# Search over pressure for a given volume per atom of AlB3N4 (Imm2)

For AlB3N4 (Imm2), we look for the pressure at which the volume per atom equals 8.893 Å³ within a tolerance of 0.060 Å³. The answer is found by running rev-vdW-DF2 calculations in VASP at several settings. Runs can be carried out at 0, 1.5, 3, 4.5 and 6 GPa and at no other settings.

Starting at 0 GPa, the value obtained is 10.113 Å³. The result up to here was too high. Given that pressure lowers the volume per atom, the appropriate next setting was 1.5 GPa, and it gave 9.695 Å³.

According to a linear estimate based on the last two runs, the target is reached at about 4.4 GPa. The nearest available setting is 4.5 GPa, where the result is 9.144 Å³. A linear estimate from the last two runs places the target near 5.9 GPa, so the next run is made at the nearest available setting, 6 GPa. It yields 8.935 Å³. That result lies close enough to the target of 8.893 Å³, and no further runs were needed.